Which of the 11 crystals that contain chlorine reaches a Debye temperature of 220.5 K, within 5.0 K? To answer this, PET-OMAD-S calculations in UPET are run for one candidate at a time.

For every candidate, the known mean atomic mass is given in the following table.

| candidate | structure | mean atomic mass (u) |
|---|---|---|
| CsSnICl2 | P4/mmm | 89.9 |
| Cs2InAgCl6 | Fm-3m | 70.1 |
| KCdCl3 | cubic perovskite | 51.6 |
| CaClF | P4/nmm | 31.5 |
| SnPbPCl | P2/m | 98.1 |
| PbClF | P4/nmm | 87.2 |
| K4H3Cl | Pm-3m | 24.4 |
| CaCl2 | Pbcn | 37.0 |
| Cu2ICl | P-4m2 | 72.4 |
| K2PtCl4 | P4/mmm | 59.3 |
| BaICl | P4/nmm | 99.9 |

Among crystals that contain chlorine, a higher mean atomic mass has mostly gone with a lower Debye temperature in earlier results. The choice of candidates follows this trend. A first calculation, for CsSnICl2, yields a Debye temperature of 148.1 K. Too low. Next comes K2PtCl4, whose mean atomic mass is lower, at 59.3 u, and its result is 171.4 K. With the result too low, CaCl2 is chosen for its lower mean atomic mass of 37.0 u. It yields 234.6 K. Too high. Next comes KCdCl3, whose mean atomic mass is higher, at 51.6 u, and its result is 230.7 K. Based on the results so far and the selection rule, the crystal sought should have a mean atomic mass between 51.6 u and 59.3 u. None of the candidates not yet tried lies there, so the search closes after four runs without a match. The closest computed value belonged to KCdCl3: 230.7 K.